## The mean nearest-neighbour distance of NbGa3 (I4/mmm) and the biaxial strain in the (001) plane needed to reach a given value

For NbGa3 (I4/mmm), we look for the biaxial strain in the (001) plane that brings the mean nearest-neighbour distance to 2.65 Å, allowing a deviation of 0.01 Å, and we do so by running PBEsol calculations in the unnamed code. The only settings at which we can run the calculation are -1.5, -0.75, 0, +0.75 and +1.5 %.

Starting at 0 %, we obtain 2.67 Å.

So far the result is too high. Physics tells us that stretching a crystal usually moves its atoms apart, and following that hint we move to -0.75 %, where the value comes out at 2.65 Å.

The result therefore lies close enough to the target of 2.65 Å, and we stop after two runs.